## A target minimum optical phonon frequency among crystals of space group P-43m

We search 12 crystals of space group P-43m for a minimum optical phonon frequency of 42 cm⁻¹, within 7 cm⁻¹, running PET-OMat-S in UPET for one candidate at a time.

We start from the bulk modulus of each candidate, known from earlier calculations:

```
candidate,bulk modulus (GPa)
Ta3SiC4,198.64
Na3CaYSe4,33.70
Y3BePS4,71.02
GaIn3N4,128.34
Ca4GeBr4,25.83
Ti3TaC4,167.40
Si7Ge,84.00
Mn4SnN4,108.47
Si5Sn3,60.62
Al4PN3,154.66
SiSn3C4,142.32
Si3C5,227.79
```

Among crystals of space group P-43m, a higher bulk modulus has mostly gone with a higher minimum optical phonon frequency in earlier results, and this guides which candidate we try.

The calculation for Si5Sn3, our first candidate, gives a minimum optical phonon frequency of 67 cm⁻¹.

The last value is too high. A lower bulk modulus points to Na3CaYSe4, at 33.70 GPa, which gives 43 cm⁻¹.

The result is close enough to 42 cm⁻¹, so we have found the crystal we were after.